### Finding the strain along [100] under uniaxial stress that gives NaHO (P2_1/m) a chosen volume per atom

For NaHO (P2_1/m), we search for the strain along [100] under uniaxial stress that brings the volume per atom to 11.26 Å³, accepting any result within 0.01 Å³. All runs use PET-OMat-S in UPET 0.3.1. Runs are available at -3, -2, -1 and 0 % and at no other settings.

At -2 %, the starting point, the calculation yields 11.10 Å³. The value obtained so far is too low. Since stretching a crystal usually gives it more volume, the next run uses -1 %, which gives 11.18 Å³.

Fitting a straight line through the last two runs, we expect the target near 0.0 %. The closest setting available is 0 %, and there the result is 11.25 Å³. The result is close enough to the target of 11.26 Å³, and no further runs are needed.